### A wanted volume per atom for InSe (R3m), reached by changing the biaxial strain in the (10-10) plane

Search over biaxial strain in the (10-10) plane for InSe (R3m). Target volume per atom: 28.879 Å³ within 0.100 Å³. Each run is a rev-vdW-DF2 calculation in VASP 6.6.1. The available settings are -2.4, -1.2, 0, +1.2 and +2.4 %. No others can be run.

The search starts at 0 %, which gives 29.859 Å³. The result is too high. From physics, stretching a crystal usually gives it more volume. That points to −2.4 % as the next setting. −2.4 % gives 28.858 Å³. The value is within the tolerance. The target was 28.879 Å³. Runs made: two runs. Exactly 28.879 Å³ corresponds to about −2.35 %, interpolated between runs.